### A target electron affinity among films with (11-20) faces

The task is to find which of 11 films with (11-20) faces has an electron affinity of 3.388 eV, within 0.100 eV. The electron affinity is calculated with r2SCAN in VASP 6.6.1, one candidate at a time.

The table below lists the band gap of each candidate, as known from earlier calculations.

```
candidate	crystal structure	film	band gap (eV)
ScInO3(11-20)	P3m1	8.4 Å	2.6
SiGeSn(11-20)	P3m1	8.3 Å, H-capped	1.3
LaAlO3(11-20)	R-3c	5.4 Å	4.2
LuF3(11-20)	P-3m1	7.7 Å	6.9
Al5SbAs3P(11-20)	R3m	4.0 Å	2.3
AlInBiAs(11-20)	R3m	11.2 Å	0.7
Al4SbAs2P(11-20)	P3m1	10.2 Å	1.4
GeSnSeS(11-20)	R3m	4.0 Å	1.4
AlSb(11-20)	wurtzite	13.0 Å	1.3
B3SbAs2(11-20)	P3m1	7.0 Å	0.6
AlCdAsSe(11-20)	R3m	6.2 Å	1.4
```

Within films with (11-20) faces, earlier results show a larger band gap mostly paired with a smaller electron affinity, and this is what guides the choice here.

First we calculate AlCdAsSe(11-20), which gives 4.240 eV. Too high. Following the rule of thumb, we choose ScInO3(11-20), whose band gap of 2.6 eV is larger, and find 3.479 eV. Its result lies within the tolerance of the target, so this is the crystal sought, found after two runs.